We ask at which strain along [100] under uniaxial stress the mean nearest-neighbour distance of TaNbN2 (Amm2) reaches 2.212 Å, within 0.001 Å, and answer with PBE calculations in VASP. Runs are available at -1, -0.5, 0, +0.5 and +1 % and at no other setting.

Our first run uses 0 % and returns 2.205 Å. With the value too low, the study turns to the side that the physics favours, because stretching a crystal usually moves its atoms apart. It runs +0.5 % and obtains 2.208 Å. A straight line through the last two runs reaches the target at about +1.17 %. The nearest available setting, +1 %, gives 2.212 Å. This is within the tolerance, so the search ends.